## Finding the pressure that gives Zn2PH (P-6m2) a target density

Target: a density of 4.350 g/cm³ ± 0.020 g/cm³ for Zn2PH (P-6m2). The setting varied is pressure, and each run is an r2SCAN calculation in GPAW. The available settings are limited to 0, 2, 4 and 6 GPa.

A first calculation at 6 GPa returns 4.548 g/cm³.

It is known that pressure raises the density. As the value at this point was too high, 4 GPa was chosen next and returned 4.455 g/cm³.

The last two runs, joined by a straight line, point to about 1.7 GPa. Taking the nearest available setting, 2 GPa, gives 4.355 g/cm³.

That lies close enough to 4.350 g/cm³, and the search stops after three runs.